Calculations with PBE+D3(BJ) in the unnamed plane-wave code were used to find the share of Zn replaced by Cd at which ZnSe (P4/nmm) has a lattice parameter c of 4.9882 Å, within 0.0400 Å. The answer has to be looked for among 0, 25, 50, 75 and 100 %, since runs are possible at these settings only.

A first run was made at 50 % and gave 4.8200 Å.

Too low a value was obtained, and one run does not show which way to go. A second run at 25 % gave 4.9828 Å.

This lies within the tolerance, and the search was stopped after two runs.